The task is to find the biaxial strain in the (001) plane at which the density of InAg2 (Cm) reaches 9.16 g/cm³, within 0.02 g/cm³. Calculations with PBE in VASP answer this. Calculations are available only at -2.4, -1.2, 0, +1.2 and +2.4 %.

The search starts at −1.2 %. The result is 9.37 g/cm³.

A result that is too high calls for a change of setting. The change is chosen because stretching a crystal usually lowers its density. +1.2 % is taken next. It yields 9.17 g/cm³.

The tolerance is met. The search took two runs in total.